### Selecting among crystals of space group Cmmm that contain oxygen by degree of spin polarisation near the Fermi level

A degree of spin polarisation near the Fermi level of 11.82 %, to within 2.00 %, is sought among 8 crystals of space group Cmmm that contain oxygen. Each candidate in turn is calculated with PBEsol in Quantum ESPRESSO. Each structure had first been relaxed with PBE.

Known values of mean atomic mass for the candidates are as follows.

```
candidate  mean atomic mass (u)
NbVO4                        35
TiVO4                        27
HfVO4                        49
TiTaO4                       49
TaNiO4                       51
NbRuO4                       43
VWO4                         50
VGeO4                        31
```

Earlier results for crystals of space group Cmmm that contain oxygen show that those with a higher mean atomic mass mostly have a lower degree of spin polarisation near the Fermi level. This trend, which holds for crystals of space group Cmmm that contain oxygen, guides the choice of candidates. The first candidate is VGeO4, with a degree of spin polarisation near the Fermi level of 90.03 %. The value is too high. A crystal with a higher mean atomic mass is taken next, TaNiO4 (51 u), and gives 10.92 %. This is the crystal sought, as its value is close enough to 11.82 %.